This entry records a search for the pressure at which ZnSe (wurtzite) has a minimum direct gap of 1.33 eV, to within 0.01 eV. All runs use PBE in GPAW 26.7.0. The accessible settings are limited to 0, 0.5, 1 and 2 GPa, and the answer is therefore confined to these values.

Starting at 0 GPa, the calculation yielded 1.20 eV. Since the first run already sat at the end of the range and fell short of the target, the only settings left to test are on the opposite side. Setting 0.5 GPa was taken next and gave 1.24 eV. A straight line through the last two runs reaches the target at about 1.62 GPa. The nearest available setting, 2 GPa, gave 1.33 eV. This meets the target of 1.33 eV: at 2 GPa, the result is 1.33 eV. The search took three runs.

A complete record of the runs, arranged in the order in which they were performed, is given below.

```json
[
  {"pressure (GPa)": 0, "minimum direct gap (eV)": 1.20},
  {"pressure (GPa)": 0.5, "minimum direct gap (eV)": 1.24},
  {"pressure (GPa)": 2, "minimum direct gap (eV)": 1.33}
]
```